This section looks at the maximum zone-centre phonon frequency without LO shift of Bi2SeO2 (I4/mmm). We look for the biaxial strain in the (100) plane where it equals 437.70 cm⁻¹, within 0.60 cm⁻¹. All runs use HISS in the unnamed code. Only the following settings are possible for the runs: 0, +1, +2 and +3 %.

The first run is at 0 %. It gives 450.07 cm⁻¹. The search started at one end of the range, and the result was too high. That leaves only the settings on one side. I chose +2 % for the next run. The result was 442.26 cm⁻¹.

From the last two runs, a straight line puts the target near +3.2 %. We use +3 %, which is nearest. This gives 438.10 cm⁻¹. This result is within the tolerance. The search took three runs in total.